## Finding the right biaxial strain in the (110) plane for a chosen in-plane stress in NbAs (I4_1md)

The question here is which biaxial strain in the (110) plane brings the in-plane stress of NbAs (I4_1md) to 3.859 GPa, within 0.800 GPa. We answer it with PW91 calculations in GPAW 26.7.0. The choice is limited to the settings that can actually be calculated, namely -2, -1, +1 and +2 %.

The first run, at -2 %, gives -8.337 GPa. Physics gives a clear hint here, since more stretching needs more tensile stress. As the value so far is too low, the next step is +1 %, which yields 3.532 GPa. This meets the target of 3.859 GPa within the tolerance, so no further runs are needed. In all, the search took two runs.